**Finding the thickness of a film with (100) faces that gives ZnAlNO (Pca2_1) the wanted band gap**

This entry searches for the thickness of a film with (100) faces at which the band gap of ZnAlNO (Pca2_1) is 3.014 eV, allowing 0.002 eV. HSE06 calculations in the unnamed code supply the values. For reference, the settings that can be run are 5.5, 8.2, 11 and 13.7 Å. Values in between cannot be computed directly.

The run at 13.7 Å comes out at 3.008 eV. The starting point was the extreme setting, and the value it produced was too low. Because no setting lies further out, the remaining candidates are all on one side. Running 11 Å gives 3.014 eV. The result is within the tolerance, so no further runs are needed. The search took two runs in total.